I want the pressure at which AlB7P8 (Pmm2) has a volume per atom of 15.3 Å³, to within 0.1 Å³. The runs are r2SCAN+D3(BJ) calculations in GPAW. Runs are possible at 0, 1, 2 and 4 GPa only, so I have to work with those points.

I start at 1 GPa, which gives 16.5 Å³. Pressure lowers the volume per atom. With the current value too high, that points me to 2 GPa, and the run there gives 16.1 Å³. A straight line through the last two runs reaches the target at about 4.0 GPa. The nearest available setting is 4 GPa, which gives 15.3 Å³. This is close enough to 15.3 Å³, and the search ends.